## Finding a target band gap among crystals that contain barium

The question is which of these 8 crystals that contain barium has a band gap of 2.552 eV, within 0.100 eV. The band gap is calculated with PBE in Elk, one candidate at a time. These runs start from structures that had already been relaxed with LDA. Here is the mean atomic mass for all candidates, which was known beforehand.

```
candidate         structure  mean atomic mass (u)
BaPd5                P6/mmm                 111.6
BaMg2Bi2              P-3m1                 120.8
BaPb2Bi2              P-3m1                 193.9
BaSn2Bi2              P-3m1                 158.5
BaSrO2                 R-3m                  64.2
BaCa2Bi2              P-3m1                 127.1
BaZrO3     cubic perovskite                  55.3
BaPbO3     cubic perovskite                  78.5
```

Earlier results for crystals that contain barium show that those with a higher mean atomic mass mostly have a smaller band gap. That guides the choice of the next candidate.

I started with BaSn2Bi2 and got a band gap of 0.000 eV. The last result lies below the target. Going to a lower mean atomic mass, the choice is BaSrO2 with 64.2 u, giving 2.552 eV. The value is acceptably close to 2.552 eV, which makes this crystal the answer.